The lattice parameter b of FeCo3Ge (Cmcm) depends on the pressure. Which pressure gives 14.137 Å, within 0.009 Å? r2SCAN+rVV10 calculations in the unnamed plane-wave code are used to find out. Runs are available only at 0, 2, 4 and 6 GPa.

First run: 4 GPa, giving 14.156 Å.
The value is too high, and pressure usually shortens the lattice parameters. So 6 GPa comes next. It gives 14.110 Å.
Neither 4 GPa nor 6 GPa gives a result within the tolerance, though 14.137 Å lies between the two. The best available is 4 GPa, which gives 14.156 Å. Interpolating linearly gives about 4.8 GPa for the target.